Target: a density of 18.034 g/cm³ for Pt6PbSb (P4/mmm), within 0.005 g/cm³. Variable: strain along [110] under uniaxial stress. Method: PBE in GPAW. Only the settings -1.5, -0.75, 0, +0.75 and +1.5 % are accessible to the calculations.

Starting point: −0.75 %, with a result of 18.009 g/cm³.

With the result too low, the search turns to the side indicated by physics: stretching a crystal usually lowers its density. Accordingly, −1.5 % is run next and returns 18.036 g/cm³. This is within the tolerance of the target, and the search stops after two runs.